At which biaxial strain in the (0001) plane does the density of Sb2TeSe2 (R-3m) come to 6.51 g/cm³, within 0.01 g/cm³? Calculations with LDA in Quantum ESPRESSO answer this. Keep in mind that calculations are possible at 0, +1, +2 and +3 % only.

We start at +1 % and obtain 6.45 g/cm³.

So far the result is too low, and it is known that stretching a crystal usually lowers its density. The search therefore continues with 0 % and obtains 6.51 g/cm³. This result lies within the tolerance, and the search ends here.